This section searches for the biaxial strain in the (0001) plane that brings the volume per atom of Mn3Fe3Sn2 (P-6m2) to 13.356 Å³, within 0.010 Å³. All runs use PBEsol in VASP. For this question, the available settings are -0.5, 0, +0.5 and +1 %, and we cannot compute any values in between.

The search starts at 0 %, where the result is 13.183 Å³.

So far the result is too low. We know that stretching a crystal usually gives it more volume. This points to +1 %, which yields 13.361 Å³.

The search stops here, with two runs in total, because this value matches 13.356 Å³ closely enough.